# Finding the strain along [010] under uniaxial stress that gives ZrTi2N3 (Immm) a chosen density

The aim was to find the strain along [010] under uniaxial stress that brings the density of ZrTi2N3 (Immm) to 6.104 g/cm³, within 0.006 g/cm³. I calculated it with PBE in VASP. Calculations are possible at -3, -2, -1 and 0 % only, and at no other setting.

At 0 %, the first run gives 6.023 g/cm³. The current value is too low. From physics, stretching a crystal usually lowers its density. The next setting is therefore -1 %, and there the value is 6.056 g/cm³. Taking the last two runs and joining them by a straight line gives about -2.5 % for the target. Running -2 %, the closest available, gives 6.088 g/cm³. That was the right direction, but not far enough. The next run, at -3 %, gives 6.117 g/cm³. No available setting meets the target. The results for the neighbouring settings -3 % and -2 % enclose 6.104 g/cm³, yet both fall outside the tolerance. I list -3 % as the closest, with 6.117 g/cm³, and linear interpolation between the two gives about -2.6 %.